We want the transverse strain of SiO2 (Ima2) at -1.757 %, within 0.100 %. Calculations with PET-OMAD-S+D3(BJ) in UPET 0.3.1 tell us which strain along [100] under uniaxial stress achieves this. We treat the settings as a discrete list: -2.4, -1.2, +1.2 and +2.4 %. A run at any value outside this list is not possible.

A first calculation at +1.2 % gives -0.936 %. The value so far is too high. Since a crystal that is stretched in one direction usually shrinks across it, we move to +2.4 %, which gives -1.722 %. With this value inside the tolerance, the search is complete after two runs.